### The volume per atom of Nb2CN (Imm2) as a function of biaxial strain in the (001) plane

This brief looks for the biaxial strain in the (001) plane at which Nb2CN (Imm2) has a volume per atom of 11.51 Å³, to within 0.01 Å³. The calculations use PBE and are run with CP2K 2026.2. For reference, the available settings are 0, +0.5, +1 and +1.5 %, and no others.

The search starts at +1.5 %, with a result of 11.59 Å³. The value so far is too high. Since stretching a crystal usually gives it more volume, the next run moves to +0.5 %, which gives 11.43 Å³. A linear estimate based on the two most recent runs points to about +1.00 %. Running at the nearest setting, +1 %, gives 11.51 Å³. This falls within the tolerance, so the search is complete.